Finding the share of Te replaced by S at which SnPb4Te5 (C2/m) reaches a chosen formation energy

The task in this exercise is to find the share of Te replaced by S that brings the formation energy of SnPb4Te5 (C2/m) to −0.50 eV/atom, to within 0.01 eV/atom, using PBEsol as implemented in SIESTA 5.4.2. Calculations are available only at the following settings: 0, 20, 60, 80 and 100 %.

At 20 %, the first result is −0.42 eV/atom. The value is too high, but one result does not show the direction. A second run at 60 % gives −0.50 eV/atom. With this result inside the tolerance, the search ends after two runs.